### Matching a required band gap within crystals of three elements

The band gap of 13 crystals of three elements is calculated one candidate at a time, with vdW-DF-cx in SIESTA, until one reaches 0.61 eV within 0.10 eV. The mean nearest-neighbour distance of each candidate, known from earlier calculations, is listed below.

| candidate | structure | mean nearest-neighbour distance (Å) |
|---|---|---|
| ScPdP | half-Heusler | 2.5800 |
| LiNbO3 | R3c | 1.9279 |
| NiPdSi | half-Heusler | 2.4080 |
| Mg2Zn3O5 | I-4m2 | 1.9868 |
| BaCuH3 | cubic perovskite | 2.1070 |
| TaNbS5 | Amm2 | 2.3799 |
| CoAgSn8 | C222 | 2.7200 |
| TiAl2Ru | F-43m | 2.6544 |
| Zr3HfO8 | P-4m2 | 2.0830 |
| Al2InNi | P2/m | 2.6123 |
| La2TeI2 | R-3m | 3.2012 |
| AgGaS2 | P-4m2 | 2.3738 |
| Ge2SiN4 | I-42d | 1.7884 |

Among crystals of three elements, those with a larger mean nearest-neighbour distance have mostly had a smaller band gap in earlier results, and the search uses this.

The first candidate is La2TeI2, with a band gap of 0.00 eV.

The value lies below the target, so CoAgSn8 is chosen for its smaller mean nearest-neighbour distance, 2.7200 Å. It yields 0.00 eV.

The result lies below the target, so ScPdP is tried next, as its mean nearest-neighbour distance is smaller (2.5800 Å). It gives 0.58 eV.

This meets the target within the tolerance, so the search ends here with this crystal.